### Selecting from films that contain carbon by ionisation energy

Which of 10 films that contain carbon has an ionisation energy of 4.81 eV, within 0.08 eV? The ionisation energy is calculated with LDA in CP2K, one candidate at a time.

For each candidate, the mean nearest-neighbour distance from earlier calculations is as follows.

| candidate | crystal structure | film | mean nearest-neighbour distance (Å) |
|---|---|---|---|
| SiC(10-10) | NiAs type | 4.9 Å | 1.943 |
| RbC2N3(100) | – | 9 Å, N at the surface | 1.477 |
| SiGePbC(11-20) | P3m1 | 7.6 Å | 2.038 |
| Si2Ge2SnC(100) | Imm2 | 3.6 Å | 2.100 |
| Al2CS(11-20) | R3m | 6.9 Å | 1.967 |
| Mg2C(111) | antifluorite | 9.4 Å | 2.334 |
| RbPC2N2(100) | – | 9 Å, P at the surface | 1.551 |
| Ti2C(001) | Fd-3m | 4.3 Å | 2.061 |
| RbAsC2N2(100) | – | 9 Å, As at the surface | 1.569 |
| GeSn2C(11-20) | R3m | 3.9 Å | 2.169 |

Guide for films that contain carbon, from earlier results: a larger mean nearest-neighbour distance mostly comes with a lower ionisation energy. The search starts with RbC2N3(100), which gives 6.50 eV. The result exceeds the target, so the search moves to a larger mean nearest-neighbour distance: Al2CS(11-20) (1.967 Å) yields 4.82 eV. This is the crystal the search was for, and no further candidate is checked.